Search over share of Ag replaced by Na for Ag2GeS3 (Cmc2_1). Target band gap: 1.88 eV ± 0.03 eV. Method rSCAN, program GPAW 26.7.0. These calculations start from structures relaxed with r2SCAN. Only 0, 25, 50, 75 and 100 % are open for calculation.

First run at 0 % gives 0.88 eV. Run one sat at the edge of the available settings and came out too low. With one side left to search, 50 % is next. Result: 1.82 eV.

Continuing past the last setting, 75 % gives 1.90 eV. The target is met within tolerance after three runs. No further runs. Interpolated setting for exactly 1.88 eV: about 68.7 %.